**Finding the isotropic strain at which ZrO2 (P4_2/nmc) reaches a target minimum direct gap**

Using the unnamed code with PBE, runs at several settings were made to find the isotropic strain at which the minimum direct gap of ZrO2 (P4_2/nmc) is 4.28 eV, within 0.01 eV. Only the settings -2.74, -1.88, -1.53, -1.14, -0.57, 0, +1.28 and +2.75 % were available for the runs.

A first run was made at 0 % and gave 4.14 eV. As the value so far is too low and one run gives no direction, a second calculation at −0.57 % was carried out, with the result 4.17 eV.

The last two runs give a straight line that meets the target at roughly −2.66 %, and the run at the closest available setting, −2.74 %, gives 4.27 eV. This value is sufficiently close to the target, and so no further runs were needed.